Protocol: the strain along [110] under uniaxial stress needed for a target minimum direct gap of BP (zinc blende)

The question is at which strain along [110] under uniaxial stress the minimum direct gap of BP (zinc blende) reaches 3.192 eV, within 0.020 eV. I answer it with PBEsol calculations in FLEUR. For the structures, I used those obtained earlier by relaxation with PBE. My calculations are restricted to the settings -3, -2, -1 and 0 %, so I cannot evaluate any value in between.

I begin with a run at -2 % and obtain 3.039 eV.
This is too low. With only one run, I cannot tell which way to go, so I try 0 % next. It gives 3.358 eV.
I estimate the target at about -1.0 % with a straight line through the previous two runs. Running at -1 %, the nearest setting, I obtain 3.203 eV.
That meets the target of 3.192 eV within the tolerance, and the search ends after three runs.